**AlB4PN4 (R3m): solving for the biaxial strain in the (0001) plane at a given mean nearest-neighbour distance**

For AlB4PN4 (R3m), which biaxial strain in the (0001) plane brings the mean nearest-neighbour distance to 1.6165 Å, within 0.0006 Å? Each trial is a MACE-MPA-0 calculation in MACE. The available settings are -0.75, 0, +0.75 and +1.5 %. There are no runs at any other setting.

First run, at 0 %: 1.6088 Å. Current value: too low. The physics says that stretching a crystal usually moves its atoms apart, so the next setting is +0.75 %, and it yields 1.6126 Å.

On a straight line through the last two results, the target sits at about +1.52 %. At +1.5 %, the nearest setting, we get 1.6163 Å. That meets the target of 1.6165 Å within the tolerance, which ends the search.